This entry looks for the biaxial strain in the (001) plane at which FeNiB2 (Pmn2_1) has an in-plane stress of -11.7 GPa, within 1.0 GPa. The runs use LDA in VASP 6.6.1. The choice of setting is limited to -2, -1, +1 and +2 %.

The first run, at -1 %, gives -5.6 GPa.

So far the result is too high. Since more stretching needs more tensile stress, the search moves to -2 %. The value there is -11.6 GPa. The search ends here, after two runs. The result is within the tolerance.